# Work function across films that contain antimony: locating a wanted value

Among 13 films that contain antimony, we want one with a work function of 4.546 eV, give or take 0.020 eV. The calculations use PBE in VASP 6.6.1 and treat one candidate per run. We start from the mean nearest-neighbour distance of the candidates, taken from earlier calculations and collected in the table below.

```json
[
  {"candidate": "PdSb2(001)", "crystal structure": "Pa-3", "film": "9.8 Å", "mean nearest-neighbour distance (Å)": 2.661},
  {"candidate": "In4Sb2PN(11-20)", "crystal structure": "–", "film": "8 Å, N at the surface", "mean nearest-neighbour distance (Å)": 2.428},
  {"candidate": "NiSbS(001)", "crystal structure": "P2_13", "film": "6.0 Å", "mean nearest-neighbour distance (Å)": 2.354},
  {"candidate": "InSb(010)", "crystal structure": "Pmmn", "film": "15.2 Å", "mean nearest-neighbour distance (Å)": 2.976},
  {"candidate": "SnBi2Sb(11-20)", "crystal structure": "–", "film": "9 Å, Sn at the surface", "mean nearest-neighbour distance (Å)": 3.036},
  {"candidate": "Ba4Al2SbAs(010)", "crystal structure": "–", "film": "10 Å, As at the surface", "mean nearest-neighbour distance (Å)": 3.092},
  {"candidate": "MnPtSb(110)", "crystal structure": "half-Heusler", "film": "8.8 Å", "mean nearest-neighbour distance (Å)": 2.625},
  {"candidate": "Ni2PbSb3(100)", "crystal structure": "–", "film": "10 Å, Pb at the surface", "mean nearest-neighbour distance (Å)": 2.516},
  {"candidate": "Hf3Sb(0001)", "crystal structure": "P6_3/mmc", "film": "5.2 Å", "mean nearest-neighbour distance (Å)": 2.996},
  {"candidate": "MnSb4(110)", "crystal structure": "–", "film": "8 Å, Sb at the surface", "mean nearest-neighbour distance (Å)": 2.698},
  {"candidate": "SrCu2Sb2(100)", "crystal structure": "P4/nmm", "film": "6.9 Å", "mean nearest-neighbour distance (Å)": 2.776},
  {"candidate": "Fe3Sb4As2(010)", "crystal structure": "–", "film": "10 Å, As at the surface", "mean nearest-neighbour distance (Å)": 2.464},
  {"candidate": "TiSb2(101)", "crystal structure": "I4/mcm", "film": "8.8 Å", "mean nearest-neighbour distance (Å)": 2.803}
]
```

In earlier results for films that contain antimony, the work function has mostly been smaller where the mean nearest-neighbour distance is larger, so the mean nearest-neighbour distance serves as a guide for picking candidates.

1. First up is In4Sb2PN(11-20), with a result of 4.255 eV.
2. Since the value is too low, we pick NiSbS(001), whose mean nearest-neighbour distance is smaller at 2.354 Å. The calculation gives 4.546 eV.

That settles it after two runs: this crystal is the one we were looking for.